### Matching a target volume per atom within crystals with the rock-salt structure

Question: which of 9 crystals with the rock-salt structure reaches a volume per atom of 14.72 Å³, within 1.00 Å³? I compute candidates one by one using BLYP+D3 in VASP. Known values of the mean atomic mass for the candidates:

```
candidate  mean atomic mass (u)
TiTe                       87.7
BaS                        84.7
CdO                        64.2
InTe                      121.2
LiF                        13.0
LaTe                      133.3
PbSe                      143.1
NiO                        37.3
YSb                       105.3
```

Within crystals with the rock-salt structure, earlier results link a higher mean atomic mass to a larger volume per atom in most cases. I let this steer the search. The search begins with PbSe, with a volume per atom of 32.97 Å³. That is too high, so I turn to a crystal with a lower mean atomic mass: CdO, at 64.2 u. It gives 14.02 Å³. That puts it within the tolerance of the target, so this is the crystal sought, found after two runs.